We seek the biaxial strain in the (0001) plane at which Hg4Se3S (P3m1) has a mean nearest-neighbour distance of 2.588 Å, within 0.002 Å. The calculations use AM05 in SIESTA. The search is limited to the settings -2.4, -1.2, 0, +1.2 and +2.4 %.

The first run is at +2.4 %. It gives 2.632 Å. The value so far is too high. We know that stretching a crystal usually moves its atoms apart. The next setting is therefore +1.2 %. It gives 2.620 Å.

The linear estimate from the last two runs is about −2.0 %. We run the nearest setting, −2.4 %. The result is 2.588 Å. The result is close enough to 2.588 Å. No further run is needed.